**Finding the right biaxial strain in the (001) plane for a chosen strain normal to the plane in Si2GeC (P-4m2)**

The goal is a strain normal to the plane of 0.9 % for Si2GeC (P-4m2), give or take 0.2 %. The question is what biaxial strain in the (001) plane gets there. We use PET-OMat-S calculations in UPET to find out. Runs were possible at a fixed set of settings only. These were -2, -1, +1 and +2 %.

The first run is at +2 %. It gives -1.9 %.

The search tries -1 % next and gets 1.0 %. The reason for this choice is simple. The value was too low, and a crystal that is stretched in a plane usually gets thinner across it.

That meets the target of 0.9 %, so the search is over.

The runs suggest, by interpolation, that 0.9 % itself is reached at about -0.90 %.